At which strain along [0001] under uniaxial stress does MgZnO2 (P3m1) reach a minimum direct gap of 3.501 eV, to within 0.007 eV? This is settled by HSE06@PBE calculations run in GPAW 26.7.0. Before these calculations, all crystal structures had been relaxed with PBEsol. Available settings for the runs: -3, -1.5, 0, +1.5 and +3 %, and no others.

The search starts at −3 %, which gives 3.643 eV. With the starting run at the edge of the range and its value too high, all remaining candidates lie on one side. Result for 0 %: 3.584 eV. A straight line through the last two runs reaches the target near +4.2 %. The nearest available setting is +3 %, which gives 3.497 eV. That is within tolerance, so the search stops here.